We search 12 crystals of four elements for a band gap of 5.0 eV, within 0.2 eV, calculating one candidate at a time with HSE06+D3(BJ) in the unnamed code. The structures we start from come out of an earlier relaxation with PBEsol, not with the method used here. The mean atomic mass is known for each crystal, and we list it below:

| candidate | structure | mean atomic mass (u) |
|---|---|---|
| Ba8As4H2O | I4/mmm | 94.4 |
| Sr2MgB2Se6 | C2/m | 63.2 |
| Sr2HfSnO6 | Fm-3m | 56.8 |
| MgZn3Cd2O6 | R3 | 45.1 |
| ZrHfSi2O8 | I-4 | 37.8 |
| SiGe4SnN8 | R3m | 39.2 |
| In5SbAs2P2 | Imm2 | 90.8 |
| ScAl2GaO6 | Cm | 26.5 |
| AlGa2SbP2 | Imm2 | 58.4 |
| ZrTiGe2O8 | Immm | 34.4 |
| GdAl2GaO6 | Cm | 37.7 |
| Li4CuAuSb2 | R3m | 66.5 |

If we look at earlier results for crystals of four elements, a higher mean atomic mass mostly comes with a smaller band gap. We choose the next candidate with that in mind. Our first calculation, for SiGe4SnN8, gives a band gap of 2.8 eV. That lands too low. We choose ScAl2GaO6, which has a lower mean atomic mass of 26.5 u, and get 5.7 eV. The linear estimate from our last two results points to a mean atomic mass of about 29.6 u. We take ZrTiGe2O8, nearest at 34.4 u, and get 3.1 eV. The target is 5.0 eV, and the results plus the guiding rule place the wanted mean atomic mass somewhere between 26.5 u and 34.4 u. When we check the candidates we have not run yet, none of them has a mean atomic mass in that band. The search therefore ends here, with ScAl2GaO6 closest at 5.7 eV.